For 12 crystals of three elements, PBE calculations in VASP 6.6.1 determine the volume per atom one crystal at a time until one matches 10.10 Å³ within 0.70 Å³.

Below, we list the mean atomic mass that is already known for each candidate.

| candidate | mean atomic mass (u) |
|---|---|
| SrFe2Sn9 (P6/mmm) | 105.6 |
| Co3Ni2Pd (P3m1) | 66.8 |
| SrFe3Sn6 (Cmcm) | 96.7 |
| Ba2MgBr6 (P-3m1) | 86.5 |
| TaVO5 (Cmmm) | 44.6 |
| Sc2GaFe3 (P6_3/mmc) | 54.5 |
| ZnSnTe2 (I4/mcm) | 109.8 |
| FePtSb (P-62m) | 124.2 |
| Be8FeSi4 (C2/m) | 18.5 |
| Si2PbN4 (I-42d) | 45.6 |
| Nb4Cr2Ge5 (Ibam) | 76.3 |
| Pr6Ni3Sn14 (Pmm2) | 116.7 |

Earlier results for crystals of three elements show that those with a higher mean atomic mass mostly have a larger volume per atom. This guides the choice among the candidates.

1. The search begins with Sc2GaFe3, which gives 14.72 Å³.
2. Since the value is too high, we move to a lower mean atomic mass and calculate TaVO5 (44.6 u), which yields 17.57 Å³.
3. Against the rule of thumb, TaVO5 lands further from the target. The mean atomic mass alone does not decide the outcome. To bring the value down, the next candidate is Be8FeSi4, with a lower mean atomic mass of 18.5 u. It gives 10.22 Å³.

This crystal meets the target, and the search ends.